Tuning the mean nearest-neighbour distance of TiSiO4 (Pmmm) by adjusting the biaxial strain in the (001) plane

The question here is at which biaxial strain in the (001) plane the mean nearest-neighbour distance of TiSiO4 (Pmmm) reaches 1.811 Å, within 0.002 Å. We answer it with PBEsol calculations in VASP. We were able to run the calculations at -3, -2, -1 and 0 %, and at no other settings.

At 0 %, the starting point, the result is 1.836 Å. With the value too high, the choice of the next setting follows from the fact that stretching a crystal usually moves its atoms apart. Accordingly, −2 % is tried next, and it yields 1.812 Å. This is within the tolerance of the target, so the search ends here.